Question: which of 9 crystals of space group P2 has an effective hole mass of 1.29 mₑ, within 0.04 mₑ? Effective hole mass was calculated one candidate at a time with PBEsol in GPAW. The minimum direct gap of each candidate is known from earlier calculations:

| candidate | minimum direct gap (eV) |
|---|---|
| MgTiTa2O8 | 2.824 |
| MgZrTa2O8 | 3.813 |
| YScNb2O8 | 3.524 |
| HfTi3O8 | 2.778 |
| HfSn3O8 | 2.333 |
| MgHfTa2O8 | 3.896 |
| Zr3HfO8 | 4.335 |
| ZrSiGePbO8 | 1.646 |
| AuW2SbO8 | 1.460 |

Among crystals of space group P2, a larger minimum direct gap has mostly gone with a larger effective hole mass in earlier results, so the search uses that.

The first run, for MgHfTa2O8, gives 2.21 mₑ. Since the value is too high, a smaller minimum direct gap is needed. ZrSiGePbO8, with 1.646 eV, gives 1.30 mₑ. This crystal meets the target within the tolerance. Total: two runs.